One by one, 12 crystals of space group Pm-3n are calculated with r2SCAN+SOC in the unnamed plane-wave code, with the goal of finding a density of 6.75 g/cm³ within 0.40 g/cm³.

Each candidate's mean atomic mass, known beforehand, appears in the table below.

```
candidate,mean atomic mass (u)
Ta3Au,185.0
Nb3Au,118.9
Ti3Cu,51.8
IrMo3,120.0
Ti3Pd,62.5
V3Au,87.4
RhMo3,97.7
GaMo3,89.4
Nb3Ga,87.1
Ga3Au,101.5
AuHg3,199.7
Cr3Rh,64.7
```

Within crystals of space group Pm-3n, earlier results link a higher mean atomic mass to a higher density in most cases, which offers a guide for the search. The search starts with RhMo3, whose density is found to be 10.67 g/cm³. As the value is too high, the next candidate should have a lower mean atomic mass. For Ti3Cu, with 51.8 u, the calculation gives 5.60 g/cm³. A straight line through the last two results puts the target at a mean atomic mass of about 62.2 u. Among the remaining candidates, Ti3Pd comes nearest, at 62.5 u, and it gives 6.49 g/cm³. That crystal meets the target within the tolerance, so the search concludes here, having taken three runs.